Which of 13 sheets that contain sulfur comes to an electron affinity of 6.162 eV, give or take 0.070 eV? To find out, HSE06 calculations in VASP are run for one candidate at a time. The geometries are taken from an earlier relaxation carried out with r2SCAN+D3(BJ). For each candidate the band gap is already known from earlier calculations, and these values are collected in the following table.

```
candidate,form,band gap (eV)
TiSn3SeS7,2 layers,1.32
NbIr2BiS8,2 layers,0.65
SnS2,2 layers,2.35
WMoSe3S,2 layers,1.74
Hf2TiS6,2 layers,1.40
ZrSnS4,3 layers,1.06
In2S3,single layer,1.94
TiZnAs2S8,single layer,1.36
Hf3TiS8,single layer,1.64
Hf4TiSnS12,single layer,1.42
Sn2Se3S,2 layers,1.53
ZrHf2Se4S2,2 layers,1.40
In2SeS,single layer,2.59
```

Among sheets that contain sulfur, a larger band gap has generally gone together with a smaller electron affinity in earlier results, which helps to decide which candidate to try.

Starting with SnS2, the calculation gives 5.001 eV. To bring the result up, a crystal with a smaller band gap is needed, and Hf4TiSnS12, with a band gap of 1.42 eV, gives 5.552 eV. Since the result lies below the target, the next candidate should have a smaller band gap. The crystal ZrSnS4, with 1.06 eV, gives 6.149 eV. This result lies within the tolerance, and the crystal is the one sought.